Selection among crystals that contain sulfur by minimum direct gap

Problem: from 13 crystals that contain sulfur, find a crystal with a minimum direct gap of 2.1 eV (tolerance 0.1 eV). The minimum direct gap is computed with LDA in PySCF for one candidate at a time. The structures were not relaxed with the method used here but were obtained earlier with r2SCAN.

The search is guided by the mean atomic mass, which is known for all candidates:

| candidate | structure | mean atomic mass (u) |
|---|---|---|
| Pb2SeS | P4/nmm | 131.36 |
| SnS | Pnma | 75.38 |
| Pb2SeS | P4/mmm | 131.36 |
| Pb3Se2S | Immm | 135.27 |
| CdCu2GeS4 | Pmn2_1 | 55.05 |
| Cd3SeS2 | Cmc2_1 | 80.05 |
| GaTlS2 | I4/mcm | 84.56 |
| Ag2GePbS4 | Ama2 | 77.98 |
| CdPbS2 | P3m1 | 95.93 |
| K4HfCS6 | Imm2 | 44.94 |
| AlAgS2 | P6_3/mmc | 49.74 |
| ZrSO | half-Heusler | 46.43 |
| ZnS | P6_3mc | 48.72 |

For crystals that contain sulfur, earlier results suggest that a higher mean atomic mass usually comes with a smaller minimum direct gap, so the choice follows that trend.

1. The calculation for ZrSO, the first candidate, gives a minimum direct gap of 1.4 eV.
2. A candidate with a lower mean atomic mass should bring the value up. The next one is K4HfCS6, whose mean atomic mass is 44.94 u, and it gives 2.1 eV.

With a result this close to 2.1 eV, this crystal is the one looked for, and the search is complete.